## Screening crystals of space group R3m for one particular density of states near the Fermi level

Among 11 crystals of space group R3m, we look for a density of states near the Fermi level of 0.084 states/eV per atom, within 0.010 states/eV per atom. Calculations with revPBE in SIESTA 5.4.2 handle one candidate at a time. For each candidate, the volume per atom comes from earlier calculations. They are listed below.

<table>
<tr><th>candidate</th><th>volume per atom (Å³)</th></tr>
<tr><td>TiWCN</td><td>10.3</td></tr>
<tr><td>AuSbTeSe</td><td>26.5</td></tr>
<tr><td>TiTaNb2N4</td><td>10.7</td></tr>
<tr><td>ZrTaNb2N4</td><td>11.3</td></tr>
<tr><td>Si3Ge3C2</td><td>16.9</td></tr>
<tr><td>HfTi3P3C</td><td>14.9</td></tr>
<tr><td>TiCrCN</td><td>9.6</td></tr>
<tr><td>TiTaCN</td><td>10.7</td></tr>
<tr><td>Nb2Si3C5</td><td>12.3</td></tr>
<tr><td>AlIn4P2N3</td><td>19.2</td></tr>
<tr><td>Ta3Nb2C5</td><td>13.6</td></tr>
</table>

Past calculations on crystals of space group R3m point to a trend. A larger volume per atom mostly comes with a lower density of states near the Fermi level. This guides the choice of candidates. We start with TiCrCN. The calculation gives 0.547 states/eV per atom. The result is too high. The next pick is AlIn4P2N3, with a larger volume per atom of 19.2 Å³. It returns 0.078 states/eV per atom. This crystal is the one the search was looking for.